Which of 15 crystals that contain titanium has a mean nearest-neighbour distance of 2.23 Å, within 0.02 Å? We calculate the mean nearest-neighbour distance with revPBE in GPAW 26.7.0, one candidate at a time. Below we list the mean atomic mass of the candidates, known beforehand.

```
candidate,mean atomic mass (u)
Ti2CN (P4/mmm),30.44
TiSnO4 (Cmmm),38.43
HfTiN2 (P4/mmm),63.59
TiW2 (I4/mmm),138.52
HfTiB2 (Pmc2_1),61.99
Ti4Cu3Ir (P4/mmm),71.79
Sr2TiPbO6 (Fm-3m),52.63
TiNbC2 (P4/mmm),41.20
TiTaC (P3m1),80.28
TiTa2VC2 (P3m1),80.79
TiC (P6_3/mmc),29.94
TiNbRh4 (F-43m),92.07
TiO2 (fluorite),26.62
PbTiO3 (cubic perovskite),60.61
TiCo (CsCl type),53.40
```

For crystals that contain titanium, earlier results link a higher mean atomic mass to a larger mean nearest-neighbour distance in most cases. We let this steer the search.

1. We begin the search with Ti4Cu3Ir and obtain 2.69 Å.
2. We need a lower value, so we choose TiO2, with a lower mean atomic mass of 26.62 u. Its result is 2.11 Å.
3. A linear estimate from the last two results points to a mean atomic mass of about 35.97 u. We take TiSnO4, at 38.43 u the closest remaining candidate, and obtain 2.01 Å.
4. The value for TiSnO4 departs from the target, against expectation. We keep in mind that the mean atomic mass is only a guide, and go on. Since the value lies below the target, we move to a higher mean atomic mass and take HfTiN2, at 63.59 u. It yields 2.22 Å.

That value matches the target, 2.23 Å, and the search ends after four runs.